Si3Ge3N8 (Pm): setting the minimum direct gap by biaxial strain in the (001) plane

The question is which biaxial strain in the (001) plane brings the minimum direct gap of Si3Ge3N8 (Pm) to 3.43 eV, within 0.02 eV. Calculations with PBE in SIESTA answer it. All crystal structures come from an earlier relaxation with r2SCAN. The available settings are -1.6, -0.8, 0, +0.8 and +1.6 %. No others can be run.

Run one is at 0 %. It gives 3.64 eV. The result lies above the target. With one point, the trend is unknown. The next run, at +0.8 %, gives 3.54 eV. A straight line through the last two runs reaches the target near +1.68 %. The nearest available setting is +1.6 %. It gives 3.43 eV. This is within the tolerance. The search ends.